# Screening iodine-doped crystals for a given maximum gap near the Fermi level

Among 9 iodine-doped crystals, one is sought whose maximum gap near the Fermi level equals 0.475 eV to within 0.020 eV. Calculations with rev-vdW-DF2 in Quantum ESPRESSO are made for a single candidate at a time.

The candidates and their distance to the site's neighbours, as obtained in earlier calculations, are tabulated below.

\begin{tabular}{lrrr}
\hline
candidate & crystal structure & defect & mean distance to neighbours (Å) \\
\hline
GeBi4Te7 & P-3m1 & I-doped, cell of 36 atoms & 3.40 \\
GeSb2Te3Se & Pm & I-doped, cell of 28 atoms & 3.05 \\
Sn2SeS3 & P3m1 & I-doped, cell of 24 atoms & 3.04 \\
GeSb2Te3S & R3m & I-doped, cell of 28 atoms & 3.16 \\
MoTe2 & P6\_3/mmc & I-doped, cell of 24 atoms & 2.77 \\
W2Se3S & P3m1 & I-doped, cell of 24 atoms & 2.78 \\
WMo3S8 & Pmm2 & I-doped, cell of 24 atoms & 2.81 \\
ZrHfS4 & P-3m1 & I-doped, cell of 24 atoms & 2.96 \\
GeBi2Sb2Te7 & P3m1 & I-doped, cell of 36 atoms & 3.29 \\
\hline
\end{tabular}

In earlier work on iodine-doped crystals, those with a larger distance to the site's neighbours were mostly found to have a smaller maximum gap near the Fermi level. Candidates are picked with this in mind. The search starts with I-doped W2Se3S, which gives 0.655 eV. Since the result is above the target, I-doped Sn2SeS3 is chosen next for its larger distance to the site's neighbours of 3.04 Å. Its result is 0.488 eV. This meets the target of 0.475 eV to within tolerance, and the search among the crystals ends.